## Elastic constant C33 across crystals that contain copper: looking for a match

Goal: among 12 crystals that contain copper, one with an elastic constant C33 of 523.0 GPa, within 20.0 GPa. I run PBEsol in the unnamed code on the candidates one after the other.

From earlier calculations I already have the volume per atom of each candidate:

| candidate | structure | volume per atom (Å³) |
|---|---|---|
| CuPdO2 | R-3m | 10.9 |
| Nb2CuRu | I4/mmm | 14.9 |
| Na2LiCuTe2 | P-6m2 | 23.6 |
| Al2CuRh3 | P4/mmm | 12.9 |
| GaCuSiSe4 | I-4 | 22.6 |
| In2Ni3Cu | P-6m2 | 15.4 |
| TiCu | P4/mmm | 13.7 |
| CuRu5 | P-6m2 | 13.1 |
| Cu6RhIr | P-6m2 | 12.0 |
| Na2LiCuS2 | P-6m2 | 17.4 |
| TaAlCoCu | P4mm | 13.0 |
| AlCu2AgTe4 | I-42m | 26.9 |

From what I have seen before for crystals that contain copper, the elastic constant C33 tends to fall as the volume per atom rises. I pick candidates on that basis. For AlCu2AgTe4, the first candidate, the result is 66.8 GPa. That is too low, so next is a crystal with a smaller volume per atom: CuRu5, at 13.1 Å³. It gives 521.8 GPa. Close enough to 523.0 GPa. This is the one.